Here the target is a formation energy of -0.88 eV/atom, within 0.10 eV/atom. There are 15 crystals that contain gallium to choose from. We work through them one at a time with PBEsol in the unnamed code. Below is the mean nearest-neighbour distance for each candidate. These values come from earlier calculations.

```
candidate           mean nearest-neighbour distance (Å)
AlGaBiAs (P3m1)                                  2.5538
AlGa2AsN2 (C222_1)                               2.0332
Zn2GaAgS4 (I-42m)                                2.3194
Sc2AlGaN4 (Cm)                                   2.1046
ThGa2C (R-3m)                                    2.0998
Al2GaInN4 (Pm)                                   1.9284
Ga2Ni (P-3m1)                                    2.4528
YGaO3 (R-3)                                      2.0161
Ga3B2As5 (R3m)                                   2.2319
AlGaO3 (R-3c)                                    1.8430
AlGa5SbAs5 (P3m1)                                2.4710
GaIn3SbAs3 (Amm2)                                2.6031
AlGaIn3Sb5 (R3m)                                 2.7299
AlGa2N3 (Pm)                                     1.9138
Ga2SbP (R-3m)                                    2.6229
```

Earlier results for crystals that contain gallium show a pattern. Those with a larger mean nearest-neighbour distance mostly have a higher formation energy. This guides our choice.

First up is ThGa2C, with a result of 0.13 eV/atom.

This is above the target. Next comes AlGa2N3, whose mean nearest-neighbour distance is smaller: 1.9138 Å. It gives -0.87 eV/atom.

So this crystal is the one sought. We stop here.